The strain along [11-20] under uniaxial stress required for a target volume per atom in Sr5Bi3 (P6_3/mcm)

At which strain along [11-20] under uniaxial stress does Sr5Bi3 (P6_3/mcm) attain a volume per atom of 37.13 Å³, to within 0.02 Å³? This was determined from PBEsol calculations performed with VASP. Calculations are available only at the following settings: -0.75, 0, +0.75 and +1.5 %.

At 0 %, the calculation gives 37.27 Å³.
It is known that stretching a crystal usually gives it more volume. As the value so far was too high, the search moved to −0.75 %, where the result was 37.13 Å³.
This lies within the tolerance of the target value, and the search therefore stops here.